The aim here is to find the share of Ge replaced by Si that gives Pt2Ge (P-62m) a density of 16.840 g/cm³ within 0.040 g/cm³. All calculations were done with PBEsol in VASP. Only 0, 33.3, 66.7 and 100 % can be used as settings.

I started at 66.7 %, which gives 16.388 g/cm³. This is below the target, and a single run does not show which way to go, so I made a second run at 0 %. It gives 16.844 g/cm³.

This falls within the tolerance, which ends the search after two runs. By interpolation between the runs, the value of exactly 16.840 g/cm³ corresponds to roughly 0.6 %.